# Locating the biaxial strain in the (0001) plane at which MoSeS (P-6m2) attains a required minimum direct gap

To identify the biaxial strain in the (0001) plane giving a minimum direct gap of 1.53 eV (tolerance 0.04 eV) for MoSeS (P-6m2), we performed GLLB-SC calculations in GPAW 26.7.0 at several settings. Structural relaxation had been carried out with PBE+D3(BJ) before the present calculations. Runs are available at -2, -1, 0, +1 and +2 % and at no other settings.

Starting at +1 %, we obtain 0.92 eV. Since the first value is below the target and its dependence on the setting is not yet known, a second run at -1 % was made. The result is 1.34 eV. The last two values, joined by a straight line, point to about -1.9 %. Since -2 % is the closest available setting, it was used next and gives 1.51 eV. With the target of 1.53 eV now matched within the tolerance, the search ends after three runs.

For completeness, the calculations are collected in the following table in chronological order.

```
strain (%)  minimum direct gap (eV)
1                              0.92
-1                             1.34
-2                             1.51
```